**Finding the biaxial strain in the (0001) plane that gives Ga3Pt2 (P-3m1) a chosen product of resistivity and mean free path**

Which biaxial strain in the (0001) plane gives Ga3Pt2 (P-3m1) a product of resistivity and mean free path of 17.2 ×10⁻¹⁶ Ω m², within 0.1 ×10⁻¹⁶ Ω m²? Runs with PBEsol in the unnamed plane-wave code settle it. Runs are possible only at the following settings: -0.75, 0, +0.75 and +1.5 %.

First run: 0 %, result 17.0 ×10⁻¹⁶ Ω m².

The result is too low, and a single run cannot tell which way to move. At -0.75 % it is 17.3 ×10⁻¹⁶ Ω m².

The result lies within the tolerance, so no further run is needed.